## Choosing the biaxial strain in the (11-20) plane for a desired density in Zn (hcp)

Using PBEsol as run in Quantum ESPRESSO 7.5, calculations are performed for Zn (hcp) at several values of the biaxial strain in the (11-20) plane until its density lies within 0.03 g/cm³ of 7.18 g/cm³. Runs can be carried out only at 0, +1.5, +3 and +4.5 %, so the answer has to be found among these settings.

The initial run is made at 0 % and gives 7.71 g/cm³. So far the value is too high. Since stretching a crystal usually lowers its density, the next setting should lie on the side that corrects this, and +1.5 % was chosen. It gave 7.54 g/cm³. A linear estimate from the last two points puts the target at roughly +4.7 %. The next run is therefore made at +4.5 %, the nearest available setting, and gives 7.18 g/cm³. This result lies close enough to the target, so no further runs are needed.